Calculations with rigid-ion Morse in LAMMPS 22 Jul 2025 were used to locate the biaxial strain in the (111) plane at which the volume per atom of BaTiO3 (cubic perovskite) came to 13.01 Å³, within 0.04 Å³. Only the settings -2, -1, 0, +1 and +2 % were available for the calculations.

We started at -2 % and obtained 12.43 Å³. The next step followed from the fact that stretching a crystal usually gives it more volume. Given that the value so far was too low, -1 % was evaluated and produced 12.63 Å³. A linear estimate from the last two runs placed the target near +0.9 %. The run at +1 %, the closest available setting, yielded 13.02 Å³. This met the target of 13.01 Å³ within the tolerance, completing the search after three runs.